Finding the biaxial strain in the (0001) plane that gives GaInS2 (P6_3mc) a target band gap

At what biaxial strain in the (0001) plane does GaInS2 (P6_3mc) reach a band gap of 0.4 eV, to within 0.1 eV? Calculations with PBE+D3(BJ) in VASP 6.6.1 can settle this. You can't pick an arbitrary value here. Runs are possible only at -1.5, 0, +1.5 and +3 %.

The first run, at 0 %, gives 1.0 eV.

Too high, but a single run doesn't show the trend. A second run at +3 % gives 0.4 eV.

That is within the tolerance, so the search stops here.